### Selection by effective electron mass from crystals that contain arsenic

The search covers 12 crystals that contain arsenic. Effective electron mass is calculated successively with PBEsol in CP2K 2026.2 until a value within 0.03 mₑ of 0.25 mₑ is found. Input structures: relaxed with r2SCAN. Table: band gap per candidate, from earlier calculations.

```
candidate            band gap (eV)
KHf2AsO6 (Amm2)              3.245
Sr2Ca2As2O (Cmm2)            1.100
InAsO4 (P3_121)              2.379
RbAsF6 (R-3)                 5.476
Al2In3As3P2 (Cm)             0.755
AlBAs2 (I2_12_12_1)          0.820
TlAsF6 (R-3)                 4.724
Al3AsP2 (P-4m2)              1.280
CaBiAsO6 (P312)              1.839
Li2SbAsO6 (R3)               3.214
CsAsF6 (R-3)                 5.612
BaBiAsO6 (P312)              1.923
```

For crystals that contain arsenic, earlier results indicate that the effective electron mass is mostly larger where the band gap is larger. Candidates are selected accordingly. The search starts with Li2SbAsO6, which gives 0.46 mₑ. The value is too high. BaBiAsO6, whose band gap is smaller at 1.923 eV, is calculated next and gives 0.44 mₑ. Above target. A candidate with a smaller band gap is taken: Al2In3As3P2, band gap = 0.755 eV, giving 0.06 mₑ. Fitting a straight line to the last two points gives a band gap of about 1.339 eV. Al3AsP2, at 1.280 eV, is the nearest match left. It yields 0.30 mₑ. Linear estimate from the last two results: band gap ≈ 1.171 eV. Nearest remaining candidate: Sr2Ca2As2O (1.100 eV), result 0.25 mₑ. The crystal sought has been found, after five runs.